To find the thickness of a film with (010) faces that brings the ionisation energy of Cd4Te3Se (Cm) to 5.63 eV (within 0.01 eV), a series of PBE calculations was run in Quantum ESPRESSO. Runs are available only at 4.6, 6.9, 9.2 and 11.5 Å.

The first run, at 11.5 Å, gives 5.42 eV.
Too low at the extreme setting means every candidate left lies on one side of it. The next run uses 9.2 Å and returns 5.48 eV.
The last step went the right way but not far enough, so 6.9 Å, further on, is next. It gives 5.52 eV.
Since the last step moved toward the target without reaching it, the next run is at 4.6 Å. Result: 5.63 eV.
This lies within tolerance of the target of 5.63 eV, and the search ends after four runs.